At which biaxial strain in the (001) plane does the mean nearest-neighbour distance of RbKMg2F6 (P4/mmm) come to 2.202 Å, within 0.001 Å? This is found out here by a series of calculations with PET-OMat-S, carried out in UPET. It should be kept in mind that runs are possible at -2.4, -1.6, -0.8 and 0 % and at no other settings.

First, the calculation is run at 0 %, giving 2.207 Å. So far the result is too high. It is known that stretching a crystal usually moves its atoms apart. Accordingly, -1.6 % is tried next, and 2.191 Å is obtained. A linear estimate from the last two runs puts the target at about -0.50 %. Since the nearest setting that can be used is -0.8 %, the next run is made there. It gives 2.202 Å. This is within the tolerance, so the search is complete.